The band gap of ZrSO (P4/nmm) is calculated at several values of biaxial strain in the (001) plane with PBE in VASP 6.6.1, until it reaches 0.73 eV to within 0.01 eV. Results can only be obtained for -1.5, -0.75, 0, +0.75 and +1.5 %.

Starting at +1.5 %, the result is 0.91 eV.

A value above the target from the first run, taken at an end of the range, leaves only one direction open. Next in that direction is 0 %, with a result of 0.79 eV.

A straight line through the last two runs reaches the target at about -0.75 %. The nearest available setting is -0.75 %, which gives 0.73 eV.

That is close enough to the target of 0.73 eV, and the search stops after three runs.